## A search among crystals that contain gallium for a crystal with a given band gap

This search looks among 11 crystals that contain gallium for one whose band gap is 1.50 eV within 0.05 eV, calculating candidates one by one with PBEsol in SIESTA.

Earlier calculations provide the formation energy for every candidate, as summarised below.

| candidate | structure | formation energy (eV/atom) |
|---|---|---|
| GaAl3As4 | R3m | −0.43 |
| GaIn3AsN3 | P3m1 | −0.03 |
| AlGa4As2P3 | Cm | −0.39 |
| AlGaAg2O4 | R-3m | −1.68 |
| ScAl2GaN4 | R3m | −1.39 |
| Ga5InAs2N4 | Cm | −0.31 |
| Ga2InBi3 | P-3m1 | 0.09 |
| Ga2HgTe4 | I-4 | −0.31 |
| Al4GaInN6 | P3m1 | −1.18 |
| AlGaInSb3 | Pmm2 | −0.10 |
| Ta2GaC | P6_3/mmc | −0.60 |

Earlier results for crystals that contain gallium show that those with a higher formation energy mostly have a smaller band gap, and this guided the choice of candidates.

We begin with GaAl3As4, which gives 1.18 eV. The value falls short of the target, so the next candidate has a lower formation energy. This is Al4GaInN6, with −1.18 eV/atom, and it gives 1.51 eV. Its value matches the target of 1.50 eV within the tolerance, so this crystal is the one the search was looking for.